Screening of crystals of space group P-3m1 that contain nickel with respect to mean nearest-neighbour distance

Which of 11 crystals of space group P-3m1 that contain nickel has a mean nearest-neighbour distance of 2.288 Å, within 0.020 Å, was determined by calculating the mean nearest-neighbour distance of the candidates one by one with PBEsol in GPAW 26.7.0.

For each candidate, the mean atomic mass is already known and is given in the table below.

```
candidate  mean atomic mass (u)
Co2NiGe6                   68.0
FeNiTe2                    92.4
Co2NiSn6                   98.8
Co2NiSi6                   38.3
Be2AlNi3                   36.8
CoNi5O6                    37.4
Sr2NiPtO6                  52.5
NiPd                       82.6
Al2Ni                      37.6
Al6Co2Ni                   37.6
Ni2RuSi6                   43.0
```

Candidates were selected with the help of earlier results for crystals of space group P-3m1 that contain nickel, which show that a higher mean atomic mass mostly coincides with a larger mean nearest-neighbour distance. A value of 2.429 Å was obtained for the first candidate, Al6Co2Ni. As the value was too high, Be2AlNi3 was taken next because of its lower mean atomic mass of 36.8 u. A value of 2.283 Å was obtained. Since this result lies within the tolerance, the search was concluded with this crystal.